### Finding the biaxial strain in the (0001) plane that gives Ta5Al2C3 (R-3m) a target in-plane stress

At which biaxial strain in the (0001) plane does the in-plane stress of Ta5Al2C3 (R-3m) reach -4.9 GPa, within 0.9 GPa? We answer this with a series of r2SCAN calculations in VASP. Runs were possible at -2, -1, +1 and +2 % and at no other settings, which limits the question to these points.

The first run, at +2 %, gives 8.1 GPa. The value so far was too high. Because more stretching needs more tensile stress, the next run used +1 %, which gave 4.3 GPa. The straight line through the two latest points crosses the target at about -1.4 %, and the nearest available setting, -1 %, yields -4.9 GPa. The result falls within the tolerance, which ends the search after three runs.

All of these runs are collected in the following table in the order in which they were carried out.

```
strain (%)  in-plane stress (GPa)
2                             8.1
1                             4.3
-1                           -4.9
```